Among 11 films with (100) faces, the search looks for an ionisation energy of 6.0 eV, within 0.1 eV. Each candidate is calculated in turn with PBE+D3(BJ) in GPAW. The structures used here were relaxed with PBE in advance. For each candidate, the band gap from earlier calculations is as follows.

```
candidate	crystal structure	film	band gap (eV)
BaCdSbF(100)	P4/nmm	9.3 Å	0.83
SnO2(100)	rutile	9.7 Å	1.32
MgZn2SeS2(100)	I-4m2	8.0 Å	2.31
NaBiS2(100)	Fdd2	10.2 Å	1.02
GaIn2P3(100)	I-4m2	4.1 Å	1.52
Li2AgSb(100)	Cmcm	12.1 Å	0.41
BAsO4(100)	I-4	6.9 Å	3.34
AlGaO3(100)	C2/m	5.9 Å	2.99
Al3AsN2(100)	Imm2	6.6 Å	1.81
Ga3In2P5(100)	Imm2	6.0 Å	0.70
InCuSe2(100)	Pmn2_1	8.3 Å	0.41
```

Guide for films with (100) faces, from earlier results: a larger band gap mostly comes with a higher ionisation energy. NaBiS2(100) is run first and yields 4.9 eV. That is too low, so a crystal with a larger band gap is next: GaIn2P3(100), at 1.52 eV. It gives 5.4 eV. A linear estimate gives a band gap of about 2.12 eV. The closest remaining candidate is MgZn2SeS2(100), at 2.31 eV, with 6.0 eV. With this result the search is complete: this crystal meets 6.0 eV.